Mean nearest-neighbour distance across crystals of four elements: searching for a target value

The question is which of 12 crystals of four elements has a mean nearest-neighbour distance of 2.16 Å, within 0.03 Å. The mean nearest-neighbour distance is calculated with AM05 in VASP, one candidate at a time. The mean atomic mass is already known for every candidate, as listed below.

| candidate | mean atomic mass (u) |
|---|---|
| AlCoAgPt (F-43m) | 97.22 |
| TiSnPb2S6 (Amm2) | 77.33 |
| YAlBN3 (P3m1) | 28.12 |
| Zn4Te2SeS (C2) | 78.47 |
| Nb2VCN2 (Amm2) | 46.13 |
| TaGeSnC (Pmm2) | 96.08 |
| ScAlGa2O6 (R3) | 30.74 |
| Sr2ZrSnO6 (I4/m) | 48.12 |
| Ta2Mo2Si5Ge3 (Amm2) | 76.01 |
| Sn3TeSeS (P3m1) | 99.13 |
| TaAlGe2O6 (Fm-3m) | 44.92 |
| K2NaScF6 (Fm-3m) | 26.01 |

Among crystals of four elements, a higher mean atomic mass has mostly gone together with a larger mean nearest-neighbour distance in earlier results, and we can use that to pick candidates.

The first candidate is TaGeSnC, and its mean nearest-neighbour distance comes out at 2.24 Å.

Too high. A lower mean atomic mass should help, so Zn4Te2SeS is next, with a mean atomic mass of 78.47 u, and it gives 2.46 Å.

With Zn4Te2SeS the value went the wrong way, which shows that the mean atomic mass is not the only factor. To bring the value down, the next candidate needs a lower mean atomic mass. That is Sr2ZrSnO6, with 48.12 u, which gives 2.17 Å.

So this crystal is the one, found after three runs.